# Search for a given band gap among crystals that contain phosphorus

Among 11 crystals that contain phosphorus, one is sought whose band gap equals 1.362 eV, to within 0.080 eV. Candidates are calculated one after another with optB86b-vdW, using VASP. Structural relaxation preceded these calculations and was performed with PBEsol. For all candidates, the mean atomic mass is available beforehand and appears in the table that follows.

```
candidate           mean atomic mass (u)
Ca3BPO3 (P6_3/mmc)                  26.3
Ba3BPO3 (P6_3/mmc)                  62.7
CaCuP (P6_3/mmc)                    44.9
GaIn3As2P2 (P-4m2)                  78.2
Ga2In4As3P3 (Cm)                    76.4
In2SbP (P3m1)                       95.6
Mg3P2 (Pn-3m)                       27.0
SiP2 (Pa-3)                         30.0
Sr3BPO3 (P6_3/mmc)                  44.1
MnCdPI (Cm)                         81.3
AlGa3In2P6 (Cm)                     54.3
```

Among crystals that contain phosphorus, previous calculations indicate that a higher mean atomic mass generally accompanies a smaller band gap. The search is directed accordingly.

For In2SbP, the first candidate, the band gap is found to be 0.000 eV. Since the value falls short of the target, the search turns to a crystal with a lower mean atomic mass, namely Ba3BPO3 (62.7 u). The result is 1.346 eV. Accordingly, this is the crystal sought, and no further candidates need to be examined.